We vary the share of As replaced by Sb for Al4As3P (Cm). The goal is a volume per atom of 24.5 Å³, within 0.2 Å³. The calculations use PBE in VASP. Settings in between cannot be run. The allowed settings are 0, 33.3, 66.7 and 100 %.

The first setting tried is 66.7 %. It yields 25.9 Å³. The value is too high. To find the direction, we try 100 %. This gives 27.6 Å³.

The last two runs give a linear estimate of about 39 %. The nearest available setting is 33.3 %. There we get 24.4 Å³. This result matches 24.5 Å³ within the tolerance. So the search is complete.

The table below lists all runs described above, in the order in which they were made.

```
share replaced (%)  volume per atom (Å³)
66.7                                25.9
100                                 27.6
33.3                                24.4
```